Target lattice parameter a of Co (fcc) and the corresponding share of Co replaced by Hf

The aim is to establish, by r2SCAN+rVV10 calculations in the unnamed code, the share of Co replaced by Hf at which the lattice parameter a of Co (fcc) equals 3.56 Å to within 0.01 Å. For this study, calculations are possible at 0, 3.7, 6.25 and 12.5 % and at no other setting.

The first run, at 3.7 %, gives 3.54 Å. That is too low. To establish the direction, a second run at 12.5 % was made, giving 3.62 Å. On a linear estimate the target lies at roughly 5.9 %, so the next run was at 6.25 %. It gives 3.56 Å. The value falls within tolerance, which concludes the search after three runs.